A search of crystals that contain magnesium for a chosen minimum direct gap

This entry searches 11 crystals that contain magnesium for one whose minimum direct gap is 7.43 eV to within 0.20 eV. Candidates are calculated one after another with HSE06@PBE, using GPAW 26.7.0. The geometries are taken from an earlier relaxation carried out with PBE.

The mean atomic mass of every candidate is already known and is listed below.

| candidate | mean atomic mass (u) |
|---|---|
| MgMoPb2O6 (C2/m) | 63 |
| MgGeSn2N4 (C2) | 49 |
| Mg5ZnSe6 (Cmmm) | 55 |
| Sr2MgTeO6 (Fm-3m) | 42 |
| Mg2SiO4 (I-42d) | 20 |
| Mg3B2O6 (Pnnm) | 17 |
| CsRbMg2Cl6 (P-6m2) | 48 |
| Ca2MgMoO6 (I4/m) | 30 |
| MgIn2O4 (spinel) | 45 |
| Mg3B2S6 (Pnnm) | 26 |
| Mg2Hg4SeS5 (P3m1) | 91 |

The choice is guided by earlier results for crystals that contain magnesium, in which the minimum direct gap mostly falls as the mean atomic mass rises. Starting with MgGeSn2N4, the calculation gives 1.50 eV. As the result is too low, the search moves to a lower mean atomic mass and takes Mg3B2O6 (17 u), which comes out at 7.35 eV. This meets the target of 7.43 eV within the tolerance, so this crystal is the match, after two runs.